Problem: at which pressure does the volume per atom of Y5Ge3 (P6_3/mcm) reach 23.364 Å³, within 0.090 Å³? Calculations with r2SCAN in VASP answer this. Only the following settings are available: 0, 1.5, 3 and 6 GPa.

At 0 GPa, the first run gives 25.139 Å³. Here the value is too high. It is known that pressure lowers the volume per atom, so 3 GPa is chosen next. The run gives 24.213 Å³. The straight line through the last two points meets the target near 5.8 GPa. Next, then, is 6 GPa, with 23.424 Å³. Since this lies within the tolerance of the target value, no further runs are needed.